## Band gap of YTaO4 (P-4m2) as a function of pressure

The pressure at which YTaO4 (P-4m2) has a band gap of 2.386 eV (tolerance 0.004 eV) is determined from a series of PBEsol calculations with ABINIT. Calculations are available only at 0, 2.5, 5, 7.5 and 10 GPa.

An initial calculation at 0 GPa gives 2.401 eV.

The value from the first run, taken at the outermost setting, was too high. This left one side of the range open, and 2.5 GPa was tried next, with the result 2.388 eV.

This meets the target within the tolerance. No further runs were made.